Which of 13 crystals of space group Pmm2 has a mean nearest-neighbour distance of 2.6030 Å within 0.0400 Å? To answer this, the mean nearest-neighbour distance was calculated candidate by candidate using PET-MAD-S 1.6 in UPET.

The following table lists the known mean atomic mass of each candidate.

```
candidate    mean atomic mass (u)
Mg2Cd4Te5Se                 101.3
Y2AlGaN4                     41.3
GaAl3N4                      25.8
Ba4AlSn3                    116.6
Zn2Cd4Te5Se                 108.1
Ti3WSi4                      55.0
LuHfNbAl                    118.3
CoCuAgSn                     87.3
HfNb2WN4                     75.5
In2Ag3Au3                   143.0
Zr3Ag3Hg2                   124.8
Sr2Cu2SiGe                   67.2
AlGaIn2Sb4                  101.7
```

Among crystals of space group Pmm2, a higher mean atomic mass has mostly gone with a larger mean nearest-neighbour distance in earlier results, and the selection was made accordingly.

The first candidate is Y2AlGaN4, with a mean nearest-neighbour distance of 2.0263 Å. The value lies below the target. Mg2Cd4Te5Se, whose mean atomic mass is higher at 101.3 u, was calculated next and gives 2.7766 Å. The linear estimate from the last two results is a mean atomic mass of about 87.4 u. The closest remaining candidate is CoCuAgSn, with 87.3 u, and it yields 2.6304 Å. This crystal is the one sought, and the search ends after three runs.